Among 13 crystals of space group Fm-3m that contain oxygen, I want the one whose minimum direct gap comes to 3.9 eV within 0.1 eV. The minimum direct gap is calculated with SCAN in VASP, candidate by candidate. The mean nearest-neighbour distance of every candidate is known from earlier calculations. I list them here.

```
candidate,mean nearest-neighbour distance (Å)
CaMoPb2O6,2.1397
Ba2TiSnO6,2.1710
Sr2ZrPbO6,2.2462
SrCaZr2O6,2.2343
Sr2ZrSnO6,2.2116
Ba2HfTiO6,2.1779
Sr2TiPbO6,2.1495
HfSnPb2O6,2.2069
Sr2CaMoO6,2.1393
BaSrHf2O6,2.2324
SrCaHf2O6,2.2062
HfTiPb2O6,2.1424
Ba2CaMoO6,2.1681
```

For crystals of space group Fm-3m that contain oxygen, earlier results suggest that the minimum direct gap is mostly larger where the mean nearest-neighbour distance is larger. I pick candidates on that basis.

The first crystal I calculate is Sr2TiPbO6, with a minimum direct gap of 2.2 eV. Below target, so I go to SrCaZr2O6, with a larger mean nearest-neighbour distance of 2.2343 Å, and get 3.9 eV. That is the one. I stop here.